We want to know the biaxial strain in the (001) plane at which Si4GeC3 (P-43m) has a volume per atom of 12.64 Å³, to within 0.03 Å³. The runs below were done with PBE in GPAW. Results can be looked up for the settings -3, -2, -1 and 0 %, but not for any intermediate setting.

The first run, at 0 %, gives 12.95 Å³.

At this point the result is too high. It is known that stretching a crystal usually gives it more volume. The search therefore continues with -2 %, and the value becomes 12.62 Å³.

This is within the tolerance, so the search stops here.

An interpolation between the runs suggests that exactly 12.64 Å³ corresponds to about -1.88 %.